The question is at which biaxial strain in its plane the band gap of Ga3Te2Se (single layer) reaches 1.365 eV, within 0.020 eV. Calculations with PBE in GPAW 26.7.0 answer it. Calculations are available only at 0, +1.5, +3 and +4.5 %, so the answer must be chosen from these settings.

At +3 %, the starting point, the result is 1.192 eV.

With the value below the target and no slope available from one run, a second run is made at 0 %, giving 1.442 eV.

The last two points, joined by a straight line, meet the target at roughly +0.9 %. The closest available setting is +1.5 %, with a result of 1.369 eV.

The result is within the tolerance, which ends the search after three runs.